This page records a search among 9 crystals of four elements for a volume per atom of 10.5 Å³ (tolerance 0.7 Å³). Each candidate was calculated individually with PBEsol as implemented in VASP. The table below lists the mean atomic mass of each candidate, which is already known.

\begin{tabular}{lr}
\hline
candidate & mean atomic mass (u) \\
\hline
ZrSi2Ge2C (P3m1) & 51 \\
Cd6TeSe3S2 (P3m1) & 92 \\
MnFeCo5Ni (P4/mmm) & 58 \\
Ba2NbFeO6 (P4/mmm) & 52 \\
Ta3Pt3SiGe2 (P-6) & 145 \\
ZnIn2SnP4 (Amm2) & 67 \\
Mg2HfGeO6 (R3) & 40 \\
Al2Ga2Sb3As (Pm) & 79 \\
Cs2InSbBr6 (Fm-3m) & 98 \\
\hline
\end{tabular}

Earlier results for crystals of four elements show that those with a higher mean atomic mass mostly have a larger volume per atom. This tendency guides the choice of the next candidate.

For Ta3Pt3SiGe2, the first candidate, the calculated volume per atom is 15.5 Å³. As the result exceeds the target, the search moves to a lower mean atomic mass. The next candidate, Cs2InSbBr6 (98 u), yields 38.1 Å³. Contrary to the rule of thumb, the result for Cs2InSbBr6 moved away from the target, so the mean atomic mass is evidently not the only factor. The search continues. To lower the result, a candidate with a lower mean atomic mass is needed. Mg2HfGeO6, at 40 u, gives 10.5 Å³. This is the crystal that was looked for, and the search concludes after three runs.